The question is which biaxial strain in the (0001) plane gives AlBN2 (P3m1) a volume per atom of 8.045 Å³, allowing a deviation of 0.020 Å³. I answer it with Quantum ESPRESSO, at the PBE level. Only the settings -3.6, -2.4, -1.2 and 0 % are open to calculation.

I start at 0 % and obtain 8.367 Å³.

The value so far is too high. Since stretching a crystal usually gives it more volume, I move to -2.4 %, which gives 8.034 Å³.

The result falls inside the tolerance, and I stop the search at this point.

The runs, interpolated, place the exact value 8.045 Å³ near -2.32 %.